I wanted one of 14 crystals that contain lead with a maximum zone-centre phonon frequency without LO shift of 165.25 cm⁻¹, within 30.00 cm⁻¹. The candidates were calculated one by one with SevenNet-0 in SevenNet. Here is the mean nearest-neighbour distance for each candidate, taken from earlier calculations:

| candidate | mean nearest-neighbour distance (Å) |
|---|---|
| CaMoPb2O6 (Fm-3m) | 2.18 |
| YMgAuPb (F-43m) | 3.13 |
| CdWPb2O6 (Imm2) | 2.06 |
| TiSiPb2O6 (P4/mmm) | 2.03 |
| NbPb2BiO6 (P4/mmm) | 2.25 |
| Pb6S5O (C2/m) | 2.80 |
| CsTlPb2F6 (R3) | 2.51 |
| ZrHf2Pb3O9 (P4/mmm) | 2.25 |
| ZnPbTe2 (R-3m) | 3.01 |
| TaAlPb2O6 (Fm-3m) | 2.13 |
| KPb2 (cubic Laves) | 3.59 |
| Zn2PbTe2Se (Cm) | 2.66 |
| BaPbS2 (R-3m) | 3.10 |
| Tl2SnPbF6 (P4/mmm) | 2.55 |

The earlier results for crystals that contain lead point to a trend: a larger mean nearest-neighbour distance mostly goes along with a lower maximum zone-centre phonon frequency without LO shift. That's what guides the choice here.

The first calculation is for CdWPb2O6. It gives 789.95 cm⁻¹.

Too high. Moving to a larger mean nearest-neighbour distance, the next candidate is YMgAuPb (3.13 Å), which gives 169.83 cm⁻¹.

It's within the tolerance, so this is the one. Total: two runs.